The task is to find the biaxial strain in the (0001) plane at which TiTaC2 (R3m) has a strain normal to the plane of -0.9 %, to within 0.2 %. Calculations with PBE, run in CP2K, are used for this. The setting can take only the values -2, -1, +1 and +2 %, and each run uses one of these.

Starting at -1 %, the calculation gives 0.9 %.

The current value is too high, and a crystal that is stretched in a plane usually gets thinner across it. Accordingly, +2 % is chosen next. It gives -1.9 %.

The last two results, joined by a straight line, meet the target at about +0.9 %. At +1 %, the available setting closest to this, the result is -0.9 %.

The result lies within the tolerance of the target value, and the search stops after three runs.